## Finding the biaxial strain in the (0001) plane that gives Ni2RuSi6 (P-3m1) a chosen mean nearest-neighbour distance

We want the biaxial strain in the (0001) plane that brings the mean nearest-neighbour distance of Ni2RuSi6 (P-3m1) to 2.3676 Å, to within 0.0006 Å. Calculations with PET-OMat-S in UPET are used to find it. Runs are limited to 0, +0.8, +1.6 and +2.4 %, and no other setting can be chosen.

Our first setting is +2.4 %. The result is 2.3796 Å.

So far the result is too high, and stretching a crystal usually moves its atoms apart. The search therefore moves to +0.8 %, on the side that corrects this, and obtains 2.3711 Å.

Drawing a straight line through the last two results, we expect the target near +0.14 %. We run the closest available setting, 0 %, and get 2.3678 Å.

That is close enough to 2.3676 Å to fall within the tolerance, and the search stops after three runs.